# Setting share of Fe replaced by Ru so that FeCoNi2 (R3m) has the wanted mean nearest-neighbour distance

Question: at which share of Fe replaced by Ru does the mean nearest-neighbour distance of FeCoNi2 (R3m) reach 2.451 Å, within 0.001 Å? Answered with PBEsol calculations in VASP. Only the settings 0, 33.3, 66.7 and 100 % are open for runs.

First run at 0 %: 2.447 Å.

With the first run at one end of the range and its value too low, there is only one direction left to search. 33.3 % comes next and yields 2.451 Å.

The search ends at 33.3 %. Value 2.451 Å, target 2.451 Å, two runs in total.